Calculations with PBEsol in Quantum ESPRESSO are made for one candidate after another, to find which of 9 crystals that contain arsenic has an effective hole mass of 0.542 mₑ within 0.020 mₑ. Values of minimum direct gap from prior calculations are available for all candidates:

```
candidate    structure  minimum direct gap (eV)
Ca2AsI            R-3m                      1.7
GaB2As2P          P3m1                      1.3
AlGa4As4P        I-4m2                      0.9
Al3Ga3As4P2       P3m1                      1.0
Ag3AsO3            R3c                      2.1
AlGa4AsP4          R3m                      1.3
Al3InAs4           R3m                      0.9
Al3In4As4P3        R3m                      0.4
Ga2Sb2As3P          Pm                      0.8
```

Among crystals that contain arsenic, a larger minimum direct gap has in earlier results mostly gone with a larger effective hole mass. The search makes use of this. For the first candidate, Al3Ga3As4P2, the effective hole mass is found to be 0.193 mₑ. Since the result is too low, GaB2As2P is chosen next for its larger minimum direct gap of 1.3 eV. The result is 0.247 mₑ. This is too low, so a crystal with a larger minimum direct gap is taken next: Ca2AsI, whose minimum direct gap is 1.7 eV. It gives 0.547 mₑ. The crystal therefore meets the requirement, and the search stops after three runs.